Problem: which of 10 crystals that contain oxygen has a band gap of 3.030 eV, within 0.200 eV? The band gap is calculated with r2SCAN in VASP 6.6.1, one candidate at a time. The crystal structures were relaxed beforehand with another method, PBE. The table gives the known mean atomic mass of the candidates:

| candidate | mean atomic mass (u) |
|---|---|
| Hg2WO4 (I4/mmm) | 92.7 |
| KScTi2O6 (Amm2) | 27.6 |
| Ti3NbO8 (C2/m) | 30.4 |
| KScPb2O6 (Amm2) | 59.4 |
| HfTiO4 (P2_1) | 48.4 |
| BaSrPb2O6 (P4/mmm) | 73.5 |
| ZrO2 (P4_2/mnm) | 41.1 |
| YSc3O6 (R3) | 32.0 |
| Na2CO3 (P6_3/mmc) | 17.7 |
| Zr2HfNbO8 (P-4m2) | 48.5 |

For crystals that contain oxygen, earlier results suggest that a higher mean atomic mass mostly comes with a smaller band gap. The candidates are picked with this in mind.

The search begins with KScPb2O6, which gives 0.000 eV.

Since the value is too low, the search moves to a lower mean atomic mass. The choice is Ti3NbO8 (30.4 u), which gives 0.000 eV.

The result lies below the target, so Na2CO3, whose mean atomic mass is lower at 17.7 u, is tried. It gives 3.799 eV.

Drawing a straight line through the last two results gives a mean atomic mass of about 20.3 u for the target. Next, then, is KScTi2O6 (27.6 u), with 2.861 eV.

Match found. The search is complete after four runs.